Which of these 12 films with (001) faces reaches a net spin moment per atom of 0.31 μB within 0.04 μB? Running them in turn with PBE in GPAW 26.7.0.

Earlier calculations give the mean nearest-neighbour distance of each candidate. They are listed below.

```
candidate      crystal structure                     film  mean nearest-neighbour distance (Å)
Fe2Au3(001)                    –  10 Å, Fe at the surface                                 2.74
SrMnPbO4(001)                  –  12 Å, Pb at the surface                                 2.11
Co(001)                      fcc                    5.3 Å                                 2.47
Fe2SiGe(001)                P2_1                    9.2 Å                                 2.33
CoGe(001)                  P2_13                    9.3 Å                                 2.37
NiWO4(001)                  P2/c                    9.9 Å                                 1.85
MnGaGe(001)               P4/nmm                   17.6 Å                                 2.58
SrMgFeO4(001)                  –  12 Å, Mg at the surface                                 2.02
VF2(001)                  rutile                    4.9 Å                                 2.03
NaMnF4(001)               P2_1/c                    5.6 Å                                 1.92
V2Sn3O10(001)                  –    8 Å, V at the surface                                 1.92
Mn3BP2(001)                    –    9 Å, B at the surface                                 2.17
```

We pick using a trend seen before in films with (001) faces. Those with a larger mean nearest-neighbour distance mostly have a larger net spin moment per atom. The trend is not assumed beyond films with (001) faces.

First candidate: Fe2Au3(001). Net spin moment per atom: 1.26 μB.

Too high. Next comes Mn3BP2(001), whose mean nearest-neighbour distance is smaller at 2.17 Å. Its result is 0.73 μB.

Over target, so smaller mean nearest-neighbour distance next. Candidate NaMnF4(001), mean nearest-neighbour distance 1.92 Å. Result: 0.67 μB.

The value is too high. With a smaller mean nearest-neighbour distance of 1.85 Å, NiWO4(001) is next and gives 0.33 μB.

That matches the target of 0.31 μB. This is the crystal we looked for.